# How the biaxial strain in the (0001) plane controls the strain normal to the plane of Zr2CN (R-3m)

For Zr2CN (R-3m), where does the strain normal to the plane hit 0.697 %, to within 0.100 %, as we vary the biaxial strain in the (0001) plane? We find out with PBEsol in VASP. Now, runs can be done at -1.5, -0.75, +0.75 and +1.5 %, but not at any other setting.

The first run is at +1.5 %, and it comes out at −0.963 %. The value so far is too low, and since a crystal that is stretched in a plane usually gets thinner across it, the next setting to try is −0.75 %, which gives 0.477 %. That moved the right way but not far enough, so we go further, to −1.5 %, and get 0.962 %. No available setting reaches the target. Between −1.5 % and −0.75 %, which are neighbours, the results straddle 0.697 % without either landing within the tolerance. The closer result belongs to −0.75 %, at 0.477 %, and if we draw a straight line between the two points, the target falls at about −1.09 %.

Below, the runs we just went through are gathered into a single table, kept in the order they were done.

```
strain (%)  normal strain (%)
1.5                    −0.963
−0.75                   0.477
−1.5                    0.962
```